**Finding the biaxial strain in the (0001) plane that gives SrCa2As2 (P-3m1) a chosen minimum direct gap**

Using VASP with HSE06, we search for the biaxial strain in the (0001) plane at which SrCa2As2 (P-3m1) reaches a minimum direct gap of 2.11 eV, within 0.02 eV. Before these calculations, the structures had been relaxed with another method, r2SCAN. Calculations are available only at the following settings: -2.4, -1.2, 0, +1.2 and +2.4 %.

At -2.4 %, the first calculation gives 2.56 eV. Since the first run already sat at one end of the range of settings and its value was too high, the remaining candidates all lie on one side of it. Of these, -1.2 % comes next, and it gives 2.55 eV.

The change was in the right direction but not large enough. So we move further, to +1.2 %, which gives 2.26 eV. From a straight line through the two most recent results, the target lies at about +2.4 %. So the next run is at +2.4 %, the nearest available setting. It gives 2.10 eV. The search therefore ends after four runs, since the result is within the tolerance.